The search covers 8 crystals of four elements. Its aim is an effective electron mass of 0.583 mₑ, within 0.040 mₑ. Each step is one calculation with PBE in CP2K 2026.2. The crystal structures had been relaxed beforehand with PBEsol. Each candidate has a band gap from earlier calculations. These values are collected in the table.

| candidate | structure | band gap (eV) |
|---|---|---|
| BaCaTi2O6 | I-42m | 2.014 |
| Al4InSb2As3 | R3m | 0.458 |
| ScGa4In3N8 | P1 | 1.083 |
| Zr2SiSnO8 | Cmm2 | 2.780 |
| Na2ScAuF6 | Fm-3m | 0.861 |
| AlIn5As2P4 | Cm | 0.664 |
| Hf2SiSnO8 | Pm | 2.819 |
| Al4GaSbAs4 | R3m | 0.622 |

Among crystals of four elements, a larger band gap mostly goes with a larger effective electron mass. This rule comes from earlier results. It is used to pick the next candidate. For Zr2SiSnO8, the first candidate, the effective electron mass is 1.420 mₑ. This is above the target. The next candidate should have a smaller band gap. The choice is AlIn5As2P4 (0.664 eV), which gives 0.053 mₑ. The last two results, joined by a straight line, suggest a band gap of about 1.484 eV. Among those left, ScGa4In3N8 (1.083 eV) is closest, and it gives 0.138 mₑ. This is below the target. The next candidate should have a larger band gap. The choice is BaCaTi2O6 (2.014 eV), which gives 1.100 mₑ. No match was found. For the wanted crystal, the band gap should lie between 1.083 eV and 2.014 eV. This follows from the results so far and from the rule that guided the search. No candidate left untried falls between these values. The result nearest to this range was that of ScGa4In3N8, at 0.138 mₑ.